Among 10 crystals that contain silicon, the one with a minimum direct gap of 0.287 eV, within 0.040 eV, is sought. The minimum direct gap is calculated with r2SCAN in GPAW 26.7.0 for one candidate at a time. The following table lists the volume per atom of every candidate, as known from earlier calculations.

| candidate | structure | volume per atom (Å³) |
|---|---|---|
| Si3Ge2Sn | P3m1 | 23.279 |
| CdCu2SiSeS3 | Cm | 19.933 |
| Si5Ge3 | Pm | 21.128 |
| CsRbSiI5Br | Imm2 | 41.110 |
| ZnSiN2 | R3m | 10.477 |
| Si3Ge | Cmcm | 20.820 |
| Si4GeSn2C5 | Cm | 13.550 |
| Ti3SiGe4 | P3m1 | 24.351 |
| Si2GeSnO8 | Immm | 9.234 |
| SiGe | C2/c | 21.465 |

Among crystals that contain silicon, earlier results show that the minimum direct gap is mostly smaller where the volume per atom is larger. The candidates are chosen with this in mind.

The search starts with Si3Ge2Sn, which gives 0.472 eV. A larger volume per atom is sought in the next candidate because the last result lies above the target. This leads to Ti3SiGe4, with 24.351 Å³, which gives 0.322 eV. This is within the tolerance around the target of 0.287 eV, so this crystal is the one sought. The search is ended after two runs.